Target: a density of states near the Fermi level of 0.630 states/eV per atom for Mo2B (I4/mcm), within 0.004 states/eV per atom. The biaxial strain in the (001) plane is varied in r2SCAN runs with VASP. Runs are possible only at -2, -1, 0, +1 and +2 %.

Starting at 0 % gives 0.655 states/eV per atom. That is too high, and one run does not show which way to go, so a second run follows at -1 %: 0.633 states/eV per atom. The run at -1 % gives 0.633 states/eV per atom, which meets the target of 0.630 states/eV per atom.